### Looking through crystals that contain silicon for a given electronic permittivity

We have 11 crystals that contain silicon and want one whose electronic permittivity is 3.43, give or take 0.30. We calculate the electronic permittivity for one candidate after another with PBE in Quantum ESPRESSO 7.5.

From earlier calculations we already have the band gap of each candidate, and we put them in a table.

| candidate | structure | band gap (eV) |
|---|---|---|
| TiSi2O6 | C2 | 4.2 |
| SiO2 | P4_12_12 | 5.5 |
| MgSiN2 | I-42d | 3.5 |
| SiC7 | P-43m | 2.7 |
| ZnSiP2 | I-42d | 1.4 |
| Si2N2O | Cmc2_1 | 4.9 |
| TiPtSi | half-Heusler | 0.9 |
| ZrSiO4 | P321 | 4.7 |
| Si5SnC6 | P31m | 2.5 |
| SiO2 | C2/c | 5.6 |
| SiC2N4 | Pn-3m | 4.2 |

We lean on a trend from earlier results. In crystals that contain silicon, the ones with a larger band gap mostly show a lower electronic permittivity, and that tells us where to look.

Our first calculation, for TiPtSi, gives an electronic permittivity of 18.24. That lands too high. We choose SiO2 (C2/c), which has a larger band gap of 5.6 eV, and get 2.21. That lands too low. We choose SiO2 (P4_12_12), which has a smaller band gap of 5.5 eV, and get 2.23. Since we're below the target, we try Si2N2O, with its smaller band gap of 4.9 eV. It gives 3.37. With 3.37, Si2N2O meets the target of 3.43, and we stop.